### Biaxial strain in the (001) plane needed for the target band gap of Zr3HfO8 (I-42m)

We look for the biaxial strain in the (001) plane at which Zr3HfO8 (I-42m) has a band gap of 6.89 eV, within 0.02 eV. All runs use PBE0 in VASP. All calculations use structures relaxed with PBE. Runs are possible only at -3.6, -2.4, -1.2 and 0 %.

Starting at 0 % gives 6.57 eV. Since the first run, at an extreme setting, came out too low, settings on only one side are left. Next: -2.4 %, giving 6.78 eV. A straight line through the last two runs reaches the target at about -3.7 %. The nearest available setting, -3.6 %, gives 6.89 eV. The target, 6.89 eV, is met within tolerance. Search complete.

The runs described above are collected below in the order they were carried out.

```
strain (%)  band gap (eV)
0                    6.57
-2.4                 6.78
-3.6                 6.89
```